### Finding the share of Si replaced by Ge at which SiC (zinc blende) reaches a set maximum zone-centre vibration frequency

This search varies the share of Si replaced by Ge for SiC (zinc blende). The target maximum zone-centre vibration frequency is 758 cm⁻¹, within 4 cm⁻¹. Each run is a calculation with PBE in VASP 6.6.1. Calculations can be done at 0, 25, 50, 75 and 100 % and at no other setting.

At 25 %, the first run gives 789 cm⁻¹. Above the target. One point gives no direction. Second run at 75 %: 759 cm⁻¹. This is within the tolerance. The search ends.